Search for Cd8TeSe3S4 (Pm): at what share of Cd replaced by Zn is the effective hole mass equal to 0.287 mₑ, within 0.004 mₑ? Each run is a PBEsol calculation in SIESTA. Relaxation of the structures was done earlier, with PBE. Runs are available only at 12.5, 50, 87.5 and 100 %.

First run: 12.5 %, giving 0.216 mₑ.

Since the first value was too low and came from an end setting, the search can only move one way. It moves to 87.5 %, which gives 0.287 mₑ.

This meets the target of 0.287 mₑ. No further runs.